The mean nearest-neighbour distance of Si5Ge3C4 (Pm) depends on the pressure, and the task is to find the setting at which it equals 1.9280 Å within 0.0040 Å. All calculations use PBE in GPAW 26.7.0. Runs can be carried out only at 0, 5, 10 and 15 GPa, so the answer has to be found among these settings.

At 0 GPa, the first run gives a value of 1.9393 Å.

Pressure usually brings the atoms closer together, as is known from physics. With the current value too high, this fixes the side on which the next setting lies, and 10 GPa was therefore run. Its result was 1.9003 Å.

A linear estimate from the last two points puts the target at roughly 2.9 GPa. The next run is therefore made at 5 GPa, the nearest available setting, and gives 1.9179 Å.

The closest result is that of 5 GPa, with 1.9179 Å. It belongs to one of the two neighbouring settings 0 GPa and 5 GPa, whose results enclose the target of 1.9280 Å without either falling within the tolerance. A straight line between them reaches the target at about 2.6 GPa.